Here the aim is to adjust the biaxial strain in the (001) plane until the mean nearest-neighbour distance of SiGeSn2O8 (Cmm2) comes within 0.0004 Å of 1.8928 Å. Each run is a calculation with AM05 in SIESTA 5.4.2. It should be kept in mind that runs are possible at -1, 0, +1 and +2 % and at no other settings.

We begin at 0 % and obtain 1.8873 Å. Our result is too low, and we use what is known to decide the next step. As stretching a crystal usually moves its atoms apart, the appropriate setting is +1 %. With it we obtain 1.8920 Å. We moved the right way, but not far enough. The next run is therefore at +2 %, further on, and gives 1.8940 Å. At this stage we have tried the neighbouring settings +1 % and +2 %. The target of 1.8928 Å lies between their results, but neither falls within the tolerance, so the search stops here. The nearest result belongs to +1 % and equals 1.8920 Å. A linear estimate places the target at roughly +1.4 %.